## The density of crystals of space group P-6m2 and selection of a candidate with the target value

Among 10 crystals of space group P-6m2, the one with a density of 8.210 g/cm³, within 0.200 g/cm³, was sought. The density was calculated for one candidate at a time at the PBE level with Quantum ESPRESSO.

Values of the mean atomic mass, available for all candidates beforehand, are collected below.

```
candidate,mean atomic mass (u)
RbPb2PBr2,115.11
Mn6PdIr,78.53
ScGaN2,35.67
LaPbP,125.69
Ti4ZnGeC2,44.19
Cr6PdIr,76.33
NbAl6Mo,43.84
Nb2MoCN2,53.63
NiCu3,62.33
InNi4Si,62.95
```

For crystals of space group P-6m2, earlier results indicate that the density is mostly higher when the mean atomic mass is higher. This relation was applied in selecting the candidates.

The first candidate was NbAl6Mo, for which a density of 4.658 g/cm³ was obtained. This result is too low, so a crystal with a higher mean atomic mass was chosen next: Mn6PdIr, whose mean atomic mass is 78.53 u. It gave 11.055 g/cm³. A straight line through the last two results put the target at a mean atomic mass of about 63.10 u. Of the candidates left, InNi4Si came nearest, at 62.95 u, and gave 8.329 g/cm³. With this value, the crystal sought was found, and no further candidates were examined.